### Crystals of space group R-3: screening by minimum direct gap

Goal: which of 11 crystals of space group R-3 has a minimum direct gap of 4.169 eV, within 0.100 eV? Minimum direct gap calculated one candidate at a time, with PBE in the unnamed code. Mean atomic mass for all candidates, known beforehand:

| candidate | mean atomic mass (u) |
|---|---|
| Cd4SiGeSn2O12 | 49 |
| Cr2S3 | 40 |
| La4Ti3O12 | 47 |
| CdSnF6 | 43 |
| AlGaO3 | 29 |
| Li2TaAsO6 | 37 |
| Na2TaAsO6 | 40 |
| TlSbO3 | 75 |
| SrSnB2O6 | 32 |
| Li2TaPO6 | 32 |
| Li2TaSbO6 | 41 |

For crystals of space group R-3, a higher mean atomic mass mostly goes with a smaller minimum direct gap. That is from earlier results. We use it to pick the next candidate.

Started with La4Ti3O12. Got 3.019 eV.

This is below the target, so a crystal with a lower mean atomic mass is next: SrSnB2O6, with 32 u. It gives 4.107 eV.

This is the crystal we were looking for. The search ends.